## Finding the biaxial strain in the (001) plane that gives Na4Br3Cl (Pm-3m) a chosen band gap

For Na4Br3Cl (Pm-3m), the band gap should reach 4.17 eV, give or take 0.01 eV. The setting varied is the biaxial strain in the (001) plane, and each run uses PBEsol in VASP 6.6.1. Runs are available only at the following settings: -1, 0, +1 and +2 %.

A first run at 0 % yields 4.27 eV.
Too high so far. To find out which way to move, a second run is done at +1 %, with a result of 4.22 eV.
A straight line through the last two runs reaches the target at about +2.0 %. The nearest available setting is +2 %, which gives 4.17 eV.
This is close enough to 4.17 eV, so no further runs are needed.